Using PBEsol+D3(BJ) in SIESTA, we calculate the effective hole mass of 11 crystals that contain arsenic one by one until one comes within 0.01 mₑ of 0.23 mₑ. These calculations start from structures that had already been relaxed with PBEsol.

The table below lists the band gap for each candidate, as found in earlier calculations.

| candidate | structure | band gap (eV) |
|---|---|---|
| Al3Ga5As4P4 | R3m | 1.1 |
| Al2GaAs3 | Cc | 1.4 |
| Al3GaInAs5 | Imm2 | 1.0 |
| Al3AsP2 | Cm | 1.6 |
| GaAlAs2 | P-4m2 | 1.1 |
| AlGaInAs3 | P1 | 0.7 |
| Ga3AsP2 | Cm | 1.0 |
| Si2As2O | Cmc2_1 | 1.1 |
| AlGa2InAs4 | Pm | 0.3 |
| AlInAs2 | P-4m2 | 0.7 |
| Al2GaAsP2 | I-4m2 | 1.4 |

Among crystals that contain arsenic, a larger band gap has mostly gone together with a larger effective hole mass in earlier results, which helps guide the choice here. We start with AlGa2InAs4, which gives 0.08 mₑ. Since that falls short, we go for a larger band gap. AlGaInAs3, with a band gap of 0.7 eV, gives 0.12 mₑ. The result is below the target, so we move to a larger band gap and try Al3GaInAs5, at 1.0 eV. It gives 0.17 mₑ. To bring the value up, we choose a crystal with a larger band gap, namely Al3Ga5As4P4 (1.1 eV). The result is 0.23 mₑ. The result falls inside the tolerance, so this crystal is the one we were after.